# Search among crystals that contain silicon for a given band gap

This search covers 8 crystals that contain silicon. It seeks a band gap of 1.837 eV (tolerance 0.080 eV) and calculates it with HSE06 in Quantum ESPRESSO for one candidate at a time. All crystal structures had first been relaxed with PBE.

The table gives the known mean atomic mass for every candidate.

| candidate | structure | mean atomic mass (u) |
|---|---|---|
| BaSi2 | Pnma | 64.5 |
| TiSiS4 | P2 | 34.0 |
| HfSi2O6 | C222 | 36.7 |
| VCoSi | half-Heusler | 46.0 |
| SiC | wurtzite | 20.0 |
| SiC | zinc blende | 20.0 |
| CaSc2Si2 | P4mm | 37.2 |
| TiSiC2 | P6_3mc | 25.0 |

Earlier results show a pattern for crystals that contain silicon. Those with a higher mean atomic mass mostly have a smaller band gap, which guides the next pick. Calculated first, VCoSi has a band gap of 1.430 eV. To bring the value up, CaSc2Si2 follows, whose mean atomic mass of 37.2 u is lower. Result: 0.703 eV. The rule of thumb fails for CaSc2Si2, whose result moved off target. Since mean atomic mass is not all that counts, more candidates follow. To bring the value up, TiSiC2 follows, whose mean atomic mass of 25.0 u is lower. Result: 1.863 eV. This is the crystal that was sought, and the search ends.